**Tuning the static permittivity of MgO (rock salt) by strain along [110] under uniaxial stress**

For MgO (rock salt), we need the strain along [110] under uniaxial stress at which its static permittivity comes to 10.58 within 0.06. We find it with PBEsol runs in Quantum ESPRESSO. The available settings are 0, +1.2, +2.4 and +3.6 %, and runs are limited to these.

Starting at 0 %, the calculation yields 10.44.
Since the opening run used a limiting setting and its value was too low, only one side is left to try. Running +2.4 % next gives 11.14.
The results at 0 % and +2.4 % enclose the target, so +1.2 % comes next and yields 10.74.
Neither 0 % nor +1.2 %, which are neighbours among the available settings, gives a result within the tolerance, although 10.58 lies between the two. Of these, 0 % is closer, with 10.44. A linear estimate places the target near +0.6 %.